The question here is at which pressure the density of TiSnPbC (P3m1) reaches 7.96 g/cm³, within 0.02 g/cm³. We answer it with PBEsol calculations in VASP. Runs can be done at 0, 1, 2 and 4 GPa, but not at any setting in between or beyond.

Our starting point is 0 GPa, which gives 7.85 g/cm³.
Physics helps here: pressure raises the density. As the current value is too low, we move to 2 GPa. The result is 8.06 g/cm³.
A straight line through the last two runs reaches the target at about 1.0 GPa. The nearest available setting is 1 GPa, which gives 7.95 g/cm³.
This lies within the tolerance, and we stop here after three runs.

The runs discussed so far are summarised below in the order they were done.

| pressure (GPa) | density (g/cm³) |
|---|---|
| 0 | 7.85 |
| 2 | 8.06 |
| 1 | 7.95 |